Among 13 films that contain arsenic, we looked for one with an ionisation energy of 5.44 eV, within 0.04 eV. The ionisation energy was calculated with PBE in VASP, candidate by candidate.

Earlier work had computed the mean nearest-neighbour distance for all candidates. The values follow.

| candidate | crystal structure | film | mean nearest-neighbour distance (Å) |
|---|---|---|---|
| In5As4P(11-20) | R3m | 8.7 Å | 2.63 |
| Cd2AsCl(11-20) | P3m1 | 6.7 Å | 2.59 |
| Al2Ga3AsP4(100) | Imm2 | 3.9 Å | 2.32 |
| Al3Ga2AsP4(11-20) | R3m | 5.9 Å | 2.37 |
| Al3As2N(100) | I-4m2 | 9.4 Å | 2.17 |
| InAuAsCl(100) | Pmn2_1 | 8.1 Å | 2.52 |
| In5Sb4As(100) | I-4m2 | 4.7 Å | 2.78 |
| AlGa2In2As5(11-20) | R3m | 6.3 Å | 2.53 |
| Mg2As2O7(110) | C2/m | 10.3 Å | 1.77 |
| Ga5Sb3As2(110) | – | 11 Å, As at the surface | 2.59 |
| Al2In3As2P3(11-20) | R3m | 6.2 Å | 2.48 |
| Al2Ga3As3P2(100) | Imm2 | 8.0 Å | 2.39 |
| Al3Ga2As5(100) | I-4m2 | 4.1 Å | 2.42 |

Earlier results for films that contain arsenic showed a pattern. Those with a larger mean nearest-neighbour distance mostly had a lower ionisation energy. This guided the choice.

A first calculation on AlGa2In2As5(11-20) gave an ionisation energy of 5.06 eV. Below the target. A crystal with a smaller mean nearest-neighbour distance was needed. We took Al2Ga3As3P2(100) (2.39 Å), which gave 5.28 eV. The linear estimate gave a mean nearest-neighbour distance of about 2.29 Å. Al2Ga3AsP4(100), at 2.32 Å, was the nearest candidate left. Its result was 5.68 eV. A linear estimate placed the target at a mean nearest-neighbour distance of about 2.36 Å. Among the remaining crystals, Al3Ga2AsP4(11-20) was closest at 2.37 Å. It came out at 5.48 eV. This was the crystal we were looking for. The search stopped.